Here the question is which of 13 films that contain germanium reaches a work function of 4.783 eV, within 0.030 eV. The candidates are calculated with PBEsol in VASP 6.6.1, one at a time.

The table below lists the mean nearest-neighbour distance of each candidate, taken from earlier calculations.

| candidate | crystal structure | film | mean nearest-neighbour distance (Å) |
|---|---|---|---|
| MnRh2Ge(110) | Heusler | 8.5 Å | 2.532 |
| NbGe2(0001) | P6_222 | 6.8 Å | 2.669 |
| WMoSi3Ge(110) | P4mm | 6.8 Å | 2.531 |
| GdFe2Ge2(100) | I4/mmm | 4.0 Å | 2.432 |
| Pd6Si2Ge(10-10) | P-62m | 5.7 Å | 2.393 |
| GeSb2Te2Se2(10-11) | R-3m | 7.1 Å | 2.661 |
| Si2Ge2SnC(100) | Imm2 | 7.2 Å | 2.178 |
| Cu2GeSe3(100) | Imm2 | 8.0 Å | 2.350 |
| Ni2Ge(11-20) | P6_3/mmc | 7.9 Å | 2.350 |
| CdGeP2(11-20) | R3m | 6.0 Å | 2.334 |
| Zr2ZnNiGe2(010) | Immm | 7.7 Å | 2.578 |
| Co2SiGe(100) | P2_1 | 9.0 Å | 2.311 |
| NiSiGe(110) | – | 8 Å, Si at the surface | 2.354 |

Earlier results for films that contain germanium show that those with a larger mean nearest-neighbour distance mostly have a smaller work function, and this guides the choice of candidates. For the first candidate, GdFe2Ge2(100), the work function is 4.215 eV. That is too low, so the next candidate should have a smaller mean nearest-neighbour distance: Si2Ge2SnC(100), at 2.178 Å. It gives 4.766 eV. That is close enough to 4.783 eV, and the search ends with this crystal.